Which of 9 crystals that contain nitrogen has a density of 5.68 g/cm³, within 0.20 g/cm³? The density is calculated with PBE in VASP 6.6.1, one candidate at a time.

The mean atomic mass of each candidate is already known and is listed below:

| candidate | mean atomic mass (u) |
|---|---|
| YScAlInN4 (Pmm2) | 41.5 |
| Mn2NF (R-3m) | 35.7 |
| Y2GaN3 (P-3m1) | 48.3 |
| Ti2InN (P6_3/mmc) | 56.1 |
| Al5GaN6 (R32) | 24.1 |
| LiAgN2O4 (Cm) | 25.9 |
| ZrWN2 (P4/mmm) | 75.8 |
| Nb2CN (Pmmm) | 53.0 |
| Al7BN8 (P3m1) | 19.5 |

Among crystals that contain nitrogen, earlier results show that a higher mean atomic mass mostly goes with a higher density. We use this to choose the next candidate.

1. First, LiAgN2O4 is calculated, giving 3.32 g/cm³.
2. The result is too low, so the search moves to a higher mean atomic mass. For YScAlInN4, with 41.5 u, the value is 5.62 g/cm³.

Here the search ends, since this is the crystal we wanted.